### Search over biaxial strain in the (0001) plane for the target strain normal to the plane of Al2SeS (P-6m2)

For Al2SeS (P-6m2), we vary the biaxial strain in the (0001) plane and calculate the strain normal to the plane with PBE+D3(BJ) in GPAW 26.7.0 until it meets 0.813 %, within 0.080 %. The search is limited to the settings -1.6, -0.8, +0.8 and +1.6 %.

Starting at −0.8 %, the calculation gives 0.417 %.

The current result is too low, and a crystal that is stretched in a plane usually gets thinner across it. The next run therefore uses −1.6 % and yields 0.813 %.

That is within the tolerance, which ends the search after two runs.